## Share of N replaced by P as a control on the mean nearest-neighbour distance of CrWN2 (P3m1)

At which share of N replaced by P would the mean nearest-neighbour distance of CrWN2 (P3m1) come to 2.31 Å, within 0.01 Å? We answered this with PET-OMat-S runs in UPET. The available runs covered 0, 25, 50, 75 and 100 % and no other settings.

At 50 %, the first result was 2.20 Å. Too low, with no direction known from one run: the next run was at 25 % and gave 2.14 Å. A straight line through the last two runs reached the target at about 96 %. The nearest available setting was 100 %, which gave 2.38 Å. From a straight line through the last two points, the target lay at about 78 %. The run at 75 %, the nearest setting, gave 2.31 Å. This met the target of 2.31 Å within the tolerance after four runs in total.